## Searching crystals of space group I4mm for a given maximum zone-centre phonon frequency without LO shift

I wanted to find, among 9 crystals of space group I4mm, one with a maximum zone-centre phonon frequency without LO shift of 996.38 cm⁻¹ give or take 10.00 cm⁻¹. Each candidate was calculated in turn with CHGNet 0.3.0 in the chgnet package.

Here is the mean nearest-neighbour distance for each candidate, taken from earlier calculations:

| candidate | mean nearest-neighbour distance (Å) |
|---|---|
| WGeO5 | 1.83 |
| LaScCuO4 | 1.99 |
| WSnO5 | 1.89 |
| Sr3ZrHfO7 | 2.21 |
| HfMoO5 | 1.88 |
| VWO5 | 1.86 |
| LaScZnO4 | 1.99 |
| ZrMoO5 | 1.89 |
| Sr3HfSnO7 | 2.19 |

In earlier results for crystals of space group I4mm, the ones with a larger mean nearest-neighbour distance mostly had a lower maximum zone-centre phonon frequency without LO shift, which is what I used here.

The first run, on ZrMoO5, gives 897.61 cm⁻¹.

That is too low. The next candidate has a smaller mean nearest-neighbour distance. It is WGeO5, at 1.83 Å, and it gives 1036.74 cm⁻¹.

The straight line through the last two points hits the target around a mean nearest-neighbour distance of 1.85 Å. VWO5 is closest among the rest, with 1.86 Å, and gives 1008.76 cm⁻¹.

Linearly, the last two results point to a mean nearest-neighbour distance of about 1.87 Å. The nearest remaining crystal is HfMoO5 with 1.88 Å. It comes out at 912.72 cm⁻¹.

Going through my results again, the search rule says the crystal I want should have a mean nearest-neighbour distance somewhere from 1.86 Å to 1.88 Å. I checked the candidates I haven't run yet, and none of them lands there. The closest value I have is 1008.76 cm⁻¹, for VWO5, so I'll leave the search at that.